The aim is to find, among 11 crystals with the zinc-blende structure, a crystal whose bulk modulus is within 5.00 GPa of 63.57 GPa. Each candidate is calculated in turn with PET-MAD-S 1.6 in UPET 0.3.1. Previously calculated volumes per atom of the candidates are given in the table below.

```
candidate,volume per atom (Å³)
ZnS,19.580
MgSe,26.396
InAs,28.411
AgS,22.515
ZnTe,28.514
InN,15.594
AlN,10.435
InP,25.722
BP,11.700
CuO,11.152
BeS,14.431
```

The choice uses the trend found earlier for crystals with the zinc-blende structure: a larger volume per atom mostly comes with a lower bulk modulus. The first candidate, ZnTe, gives 47.19 GPa. Too low. The next candidate has a smaller volume per atom: MgSe, at 26.396 Å³, gives 47.04 GPa. The result for MgSe moved away from the target, against the rule of thumb, so the volume per atom is not all that counts. The search continues. A smaller volume per atom should raise the result, so InP (25.722 Å³) is calculated next, giving 64.46 GPa. It is thus the crystal sought, identified after three runs.